On the strain along [0001] under uniaxial stress required for a given band gap of MgHgO2 (R-3m)

This section seeks the strain along [0001] under uniaxial stress that brings the band gap of MgHgO2 (R-3m) to 3.21 eV within 0.01 eV, using a series of HSE06 calculations in VASP. The geometries were not optimised in this step, having previously been relaxed with r2SCAN. The set of settings at which calculations were possible is limited to -1.2, 0, +1.2 and +2.4 %.

The first calculation, at 0 %, gives 3.16 eV.
The value lies below the target. To establish the direction in which to proceed, a second run is made at -1.2 %, with the result 3.21 eV.
Since this agrees with the target of 3.21 eV to within the tolerance, the search concludes after two runs.